To find which of 9 single layers has an effective hole mass of 0.150 mₑ within 0.010 mₑ, I calculated the effective hole mass for one candidate at a time with PBE in PySCF. The crystal structures were relaxed beforehand with PBEsol, not with the method used for these values.

Here are the minimum direct gaps of the candidates, taken from calculations done before:

\begin{tabular}{lr}
\hline
candidate & minimum direct gap (eV) \\
\hline
Mo2Se3S & 1.617 \\
Sn4TeSeS2 & 0.878 \\
Pb4TeSeS2 & 1.194 \\
W2Se3S & 1.731 \\
AlGaIn2Te2Se2 & 1.258 \\
AlGaTl2Te2Se2 & 0.837 \\
Sn2Se3S & 0.953 \\
W3MoTe8 & 1.209 \\
Ge4TeSeS2 & 0.954 \\
\hline
\end{tabular}

A rule of thumb from earlier work on single layers: where the minimum direct gap is larger, the effective hole mass is mostly larger. This guides the choice here.

Starting with Ge4TeSeS2, the result is 0.180 mₑ. That is too high, so the next candidate should have a smaller minimum direct gap: Sn4TeSeS2, with 0.878 eV. It gives 0.152 mₑ. So this crystal is the one, found after two runs.